Our question concerns GaCo (CsCl type): which pressure yields a volume per atom of 10.754 Å³ within 0.050 Å³? We proceed by running r2SCAN+SOC calculations in the unnamed code. Calculations are available only at 0, 5, 10, 15 and 20 GPa, so the answer has to be one of these settings.

The search opens with a run at 0 GPa, which gives 11.499 Å³. Because pressure lowers the volume per atom and the current value is too high, the search moves to 5 GPa. The result there is 11.232 Å³. The linear estimate from the last two runs is about 14.0 GPa. The nearest setting we can use is 15 GPa, giving 10.785 Å³. The result is therefore acceptable and no further runs are needed.